Calculations with rev-vdW-DF2 in Quantum ESPRESSO 7.5 are used to locate the biaxial strain in the (001) plane at which ReMo3Te4S4 (Pm) has a volume per atom of 21.495 Å³, within 0.030 Å³. Calculations are available only at 0, +0.8, +1.6 and +2.4 %.

A first calculation at 0 % yields 21.293 Å³.

It is known that stretching a crystal usually gives it more volume. Given a result that is too low, the search continued with +0.8 %, which gave 21.487 Å³. This result, 21.487 Å³ at +0.8 %, meets the target of 21.495 Å³, so the search ends after two runs.